The goal is a refractive index of 2.078, within 0.010, found among 13 crystals that contain oxygen. The refractive index of each candidate is calculated in turn with r2SCAN in the unnamed code. From earlier calculations, we already know the band gap of every candidate. The table lists them.

| candidate | structure | band gap (eV) |
|---|---|---|
| HfGeO4 | I4_1/amd | 5.06 |
| ScNbO4 | P2/c | 4.00 |
| TiGe3N4O2 | P1 | 3.30 |
| ScAgO2 | P6_3/mmc | 2.56 |
| Hf3PbO8 | Immm | 1.94 |
| SrTiO3 | R-3 | 4.13 |
| HfO2 | P4_2/nmc | 5.27 |
| ZrSnO3 | R3m | 3.20 |
| ThTi2O6 | C2/m | 3.44 |
| SrAs2O6 | P-31m | 4.40 |
| Ga4CN2O | I-42m | 1.99 |
| ZrO2 | P4_2/nmc | 4.60 |
| ZrO2 | I4_1/amd | 4.49 |

The choice is guided by earlier results for crystals that contain oxygen. There, crystals with a larger band gap mostly had a lower refractive index. The first candidate is SrAs2O6. Its refractive index comes out at 1.807. The result is too low. We move to ScAgO2, whose band gap is smaller at 2.56 eV, and get 2.319. By a linear estimate, the target needs a band gap of about 3.43 eV. Among the remaining crystals, ThTi2O6 is closest at 3.44 eV. Its result is 2.248. Since the result is too high, we turn to SrTiO3, which has a larger band gap (4.13 eV). It gives 2.072. This is the crystal we were looking for, so the search stops here.